At which pressure the density of CuSn (NiAs type) comes to 8.127 g/cm³, within 0.040 g/cm³, is settled here by calculations with PBE in GPAW. Within this work, runs are possible at 0, 3, 6 and 9 GPa and at no other settings.

At 6 GPa, the first run yields 8.357 g/cm³.
It is known that pressure raises the density. With the present value too high, the next run therefore uses 3 GPa, which yields 8.106 g/cm³.
Here the tolerance is met, and the search stops after two runs in total.
Interpolating between the runs gives about 3.25 GPa as the setting for exactly 8.127 g/cm³.